Target: a formation energy of −0.8971 eV/atom, within 0.0700 eV/atom, among 13 crystals of space group C2/m. Method: SevenNet-0 in SevenNet, one candidate per run.

Before the search starts, the mean nearest-neighbour distance of the candidates is already available from earlier calculations. The values are collected here.

| candidate | mean nearest-neighbour distance (Å) |
|---|---|
| FeCo3 | 2.4810 |
| Sc3InN4 | 2.2535 |
| YScGa6N8 | 2.1020 |
| Zn2Al3 | 2.7944 |
| HfZn3AlGa2 | 2.7952 |
| Hf3Ta9In10 | 2.8748 |
| GeO2 | 1.9150 |
| Na2ZnSnO4 | 2.1945 |
| FeCo4 | 2.4700 |
| GaInSb2 | 2.9005 |
| Al5Si | 2.7928 |
| Cs2CuAuO2 | 2.2687 |
| La2LuAlO6 | 2.0568 |

In earlier results for crystals of space group C2/m, those with a larger mean nearest-neighbour distance mostly also had a higher formation energy. This trend is used to decide which candidate to try next.

GeO2 is calculated first, and its formation energy is −1.6271 eV/atom. Since the value is too low, the next crystal should have a larger mean nearest-neighbour distance. The choice is Na2ZnSnO4, at 2.1945 Å, and it yields −1.6642 eV/atom. The result for Na2ZnSnO4 moved away from the target, against the rule of thumb, so the mean nearest-neighbour distance is not all that counts. The search continues. Because the last result falls short of the target, FeCo4 is taken next for its larger mean nearest-neighbour distance of 2.4700 Å. Its result is −0.0165 eV/atom. From the last two points, a straight line suggests a mean nearest-neighbour distance of about 2.3228 Å. Among those left, Cs2CuAuO2 is closest at 2.2687 Å. Its result is −0.9448 eV/atom. With this the search is complete. This crystal meets the target of −0.8971 eV/atom within the tolerance.